Which of 12 crystals of four elements has a maximum zone-centre phonon frequency without LO shift of 257 cm⁻¹, within 20 cm⁻¹? The maximum zone-centre phonon frequency without LO shift is calculated for one candidate at a time with SevenNet-l3i5 in SevenNet. The table below gives the known mean atomic mass of every candidate.

```
candidate           mean atomic mass (u)
YGaInN3 (I4mm)                      52.6
ZrHf2TiSe8 (I-4)                    94.0
HfNiRuSi2 (Cccm)                    78.9
Zn2Cd2Se3S (Pm)                     78.1
Sr2RuSnO6 (C2/m)                    49.1
TaNb2AsO10 (P4mm)                   43.0
CsLaTi2Te6 (P-6m2)                 113.3
BaLaSn2O6 (R32)                     61.0
YScAlN3 (P3m1)                      33.8
TaVWC3 (P3m1)                       75.3
Cd4SiGeO8 (P3m1)                    48.5
HfTa3NbC5 (I4mm)                    87.4
```

Earlier results for crystals of four elements show that those with a higher mean atomic mass mostly have a lower maximum zone-centre phonon frequency without LO shift. This guides the choice among the candidates. First comes CsLaTi2Te6, whose maximum zone-centre phonon frequency without LO shift is 233 cm⁻¹. This is too low, so a crystal with a lower mean atomic mass is next: ZrHf2TiSe8, with 94.0 u. It gives 262 cm⁻¹. With a value this close to the target of 257 cm⁻¹, this crystal is the answer, found after two runs.